Target: an in-plane stress of −7.907 GPa for Ta3V8W (R3m), with a tolerance of 0.700 GPa. We vary the biaxial strain in the (0001) plane and calculate each case with PBE in CP2K. Any run has to use one of -2.4, -1.2, +1.2 and +2.4 %. Settings in between are not available.

The first calculation is at +1.2 %, and it gives 2.953 GPa. We are too high at the moment. We know that more stretching needs more tensile stress. That points to −1.2 %, which gives −3.418 GPa. Fit a straight line to the last two results and the target lands at roughly −2.9 %. At −2.4 %, the nearest setting, we get −7.554 GPa. That is inside the tolerance. No further runs are needed.